**A crystal with a chosen effective electron mass from among crystals of space group I4/mcm**

This search covers 13 crystals of space group I4/mcm and targets an effective electron mass of 0.53 mₑ within 0.02 mₑ. The effective electron mass is calculated for each candidate in turn, with r2SCAN in VASP 6.6.1. Earlier calculations give the band gap of each candidate, listed below.

| candidate | band gap (eV) |
|---|---|
| Na3SeO4F | 4.4 |
| AlInO3 | 1.3 |
| CsHF2 | 7.3 |
| NaInTe2 | 1.0 |
| CaZrO3 | 4.3 |
| YTlTe2 | 1.5 |
| Cs3MgBr5 | 4.6 |
| BaZrO3 | 3.7 |
| KInTe2 | 1.4 |
| SrHfO3 | 4.7 |
| HgPbSe2 | 0.4 |
| K4PbTe3 | 1.4 |
| GaInO3 | 1.0 |

We are guided by a trend from earlier results for crystals of space group I4/mcm: a larger band gap mostly comes with a larger effective electron mass. Starting with Na3SeO4F, we obtain an effective electron mass of 0.62 mₑ. The value is above the target. The next candidate should have a smaller band gap. BaZrO3 has 3.7 eV, and it gives 0.52 mₑ. That matches the target of 0.53 mₑ, so this is the crystal sought.